Crystals that contain niobium: identification of a crystal with a specified formation energy

The search covers 14 crystals that contain niobium, with the aim of finding a formation energy of −2.561 eV/atom (tolerance 0.100 eV/atom). Candidates were calculated one after another with PBEsol in the unnamed plane-wave code.

Values of the mean nearest-neighbour distance from earlier calculations are collected below for all candidates.

| candidate | structure | mean nearest-neighbour distance (Å) |
|---|---|---|
| NbV3N4 | Pm-3m | 2.0852 |
| TiNbWSi6 | P2 | 2.5286 |
| LaNb2CuO7 | I-4m2 | 2.0112 |
| NbMoSi4 | C2/m | 2.6238 |
| Nb2Si2C3 | I4/mmm | 2.0808 |
| TaNb2W | F-43m | 2.8036 |
| Ti3Nb2Cr3N8 | Pm | 2.0673 |
| TiTaNb2 | Heusler | 2.8187 |
| NbZnAu6 | P4/mmm | 2.7857 |
| TaNbW2Si8 | P-1 | 2.6286 |
| Ti2NbGe6 | C222 | 2.6487 |
| HfTi3Nb2N6 | P3m1 | 2.1479 |
| NbAlO4 | Pbcn | 1.8868 |
| TiNbPC | P4/mmm | 2.3285 |

For crystals that contain niobium, earlier results indicate that the formation energy tends to be higher when the mean nearest-neighbour distance is larger. This was used to select the next candidate.

For Ti2NbGe6, the first candidate, the calculated formation energy is −0.503 eV/atom.

To lower the result, a candidate with a smaller mean nearest-neighbour distance was selected: NbAlO4, with 1.8868 Å. It gives −2.875 eV/atom.

Linear estimate: a mean nearest-neighbour distance of about 1.9877 Å. Nearest remaining candidate: LaNb2CuO7, with 2.0112 Å. Result: −2.581 eV/atom.

The result matches the target of −2.561 eV/atom within the tolerance, so this is the crystal sought.